**A worked example: biaxial strain in the (11-20) plane and the volume per atom of NbVN2 (P-6m2)**

Our question: at what biaxial strain in the (11-20) plane does the volume per atom of NbVN2 (P-6m2) reach 9.987 Å³, within 0.020 Å³? We answer it with PBE calculations in VASP. Our choice is limited to 0, +1, +2 and +3 %. Any other setting is outside what we can compute.

We start at 0 %. The result is 9.716 Å³. We are too low at the moment. Recall that stretching a crystal usually gives it more volume. This points us to +1 %, which gives 9.852 Å³. A linear estimate gives about +2.0 %. We pick +2 %, the closest available setting. The run gives 9.990 Å³. That is within the tolerance, so the search ends.

For reference, the next table repeats each run from the text above, in the sequence in which the runs were carried out.

| strain (%) | volume per atom (Å³) |
|---|---|
| 0 | 9.716 |
| 1 | 9.852 |
| 2 | 9.990 |